## Finding the strain along [010] under uniaxial stress at which Ti2PdPtSi4 (Pm) reaches a given uniaxial stress

Calculations with r2SCAN in VASP are used to find the strain along [010] under uniaxial stress that brings the uniaxial stress of Ti2PdPtSi4 (Pm) to 0.97 GPa, within 0.20 GPa. Calculations are available only at the following settings: -2, -1, +1 and +2 %.

The run at +2 % comes first and gives 2.01 GPa. Because more stretching needs more tensile stress and the value so far is too high, +1 % is the setting to try next. It gives 0.97 GPa. This is within the tolerance, which ends the search after two runs.